## Choosing the biaxial strain in the (110) plane for a desired density in ZrNbO4 (P-4m2)

The target is a density of 6.252 g/cm³ for ZrNbO4 (P-4m2), with a tolerance of 0.007 g/cm³, and the setting to be varied is the biaxial strain in the (110) plane. The calculations are done with PBE in CP2K. The calculations are possible at the settings -1.5, -1, -0.5 and 0 % and at no others.

Starting at 0 %, the calculation returns 6.158 g/cm³. Stretching a crystal usually lowers its density, as is known from physics. With the current value too low, this fixes the side on which the next setting lies, and -1 % was therefore run. Its result was 6.252 g/cm³. This is close enough to the target to end the search, which took two runs in total.